At which biaxial strain in the (11-20) plane does the mean nearest-neighbour distance of CdSe (wurtzite) come to 2.6571 Å, within 0.0007 Å? We run r2SCAN calculations in VASP 6.6.1 to find out. At present the workflow accepts just the settings -1.5, -1, -0.5 and 0 %.

We begin with a run at -1 %, which gives 2.6477 Å. The current value is too low, and stretching a crystal usually moves its atoms apart. The next run therefore uses -0.5 % and returns 2.6523 Å. A linear estimate from the last two runs puts the target near +0.02 %. We run the nearest available setting, 0 %, and get 2.6572 Å. The value is close enough to 2.6571 Å, so no further runs follow.

The following table collects every run from the steps above in the order we carried them out.

```
strain (%)  mean nearest-neighbour distance (Å)
-1                                       2.6477
-0.5                                     2.6523
0                                        2.6572
```